Task: find the thickness of a film with (010) faces at which the mean nearest-neighbour distance of Cu2GeS3 (Imm2) reaches 2.2305 Å, within 0.0008 Å. Calculations with PET-OMat-S in UPET answer this. At 5.5, 11, 16.5 and 22.1 Å a run is possible, and at no other setting.

Starting at 16.5 Å yields 2.2433 Å.

Above target. A second run at 5.5 Å is needed to see the direction, and it gives 2.2279 Å.

Between 5.5 Å and 16.5 Å the value crosses the target. A run at 11 Å, which lies between, gives 2.2300 Å.

That meets the target: 11 Å, with 2.2300 Å, after three runs.